Dependence of the lattice parameter b of MgZnO2 (C2/m) on pressure

For MgZnO2 (C2/m), we seek the pressure at which the lattice parameter b comes to 3.0273 Å within 0.0030 Å, using SevenNet-0 calculations in SevenNet. Calculations are available only at 0, 2.5, 5, 7.5 and 10 GPa, so the answer must be chosen from these settings.

In the first run, at 0 GPa, the value obtained is 3.0422 Å. It is known that pressure usually shortens the lattice parameters. The present value is too high, so the search moves to 2.5 GPa and obtains 3.0266 Å. This agrees with the target of 3.0273 Å within the tolerance, so the search ends after two runs. By interpolation, a value of precisely 3.0273 Å is expected near 2.39 GPa.